The aim was to find the biaxial strain in the (100) plane at which the volume per atom of FeCu2SnSe4 (Fmm2) reached 23.147 Å³ within 0.030 Å³. This was determined from PBE calculations in VASP 6.6.1. The grid of settings comprised -2.4, -1.6, -0.8 and 0 % only.

The initial setting was 0 %, giving 23.569 Å³. The run so far had given a value that was too high. The next setting, -1.6 %, was taken on the side indicated because stretching a crystal usually gives it more volume. It yielded 23.139 Å³. With this result inside the tolerance, the search ended.